The aim is to find the pressure at which GePb4C3 (P-4m2) has a volume per atom of 20.376 Å³, to within 0.070 Å³. I use PBEsol in VASP. Available settings: 0, 2, 4 and 6 GPa. Calculations at other settings are not possible.

Starting at 6 GPa, I get 19.993 Å³. So far the result is too low. Because pressure lowers the volume per atom, the next run used 4 GPa. It gives 20.420 Å³. This meets the target within the tolerance, which ends the search after two runs.